The question here is which of 11 crystals of three elements has a minimum direct gap of 0.55 eV, within 0.06 eV, with the minimum direct gap calculated for one candidate at a time at the r2SCAN level in the unnamed code. The table below lists the mean nearest-neighbour distance of each candidate, taken from earlier calculations.

| candidate | structure | mean nearest-neighbour distance (Å) |
|---|---|---|
| Sr3SiO | Pnma | 2.68 |
| Sc3Al2N5 | C2/m | 2.08 |
| Sc3GaN4 | Pmmm | 2.20 |
| Ga3AlN4 | R3m | 1.92 |
| TiSiO4 | Cmmm | 1.82 |
| Cd2Sb2O7 | C2/m | 1.95 |
| Ga3In2P5 | R3m | 2.41 |
| SrCd2O3 | Immm | 2.29 |
| Li2PdSe2 | Immm | 2.49 |
| Sc5GaN6 | P-3m1 | 2.22 |
| Sn2Pb3Se5 | R-3m | 3.05 |

The choice of candidates was guided by earlier results for crystals of three elements, in which a larger mean nearest-neighbour distance is mostly accompanied by a smaller minimum direct gap.

The search starts with Sn2Pb3Se5, for which the calculation gives 0.17 eV. The value lies below the target, which points to a candidate whose mean nearest-neighbour distance is smaller. For Sr3SiO, with 2.68 Å, the result is 0.58 eV. As this result meets the target within the tolerance, this crystal is the one being looked for, and the search was complete after two runs.